## Finding the biaxial strain in the (001) plane at which ScN (rock salt) reaches a given in-plane stress

Problem: find the biaxial strain in the (001) plane for which the in-plane stress of ScN (rock salt) equals -17.39 GPa within a tolerance of 1.00 GPa. Calculations use TPSS in VASP. Consider only -3, -1.5, +1.5 and +3 %, since runs at any other setting are not possible here.

The first run, at +1.5 %, gives 6.38 GPa. The value so far is too high. Since more stretching needs more tensile stress, the next setting is -3 %. It gives -17.11 GPa. The value -17.11 GPa at -3 % satisfies the condition. The search ends after two runs.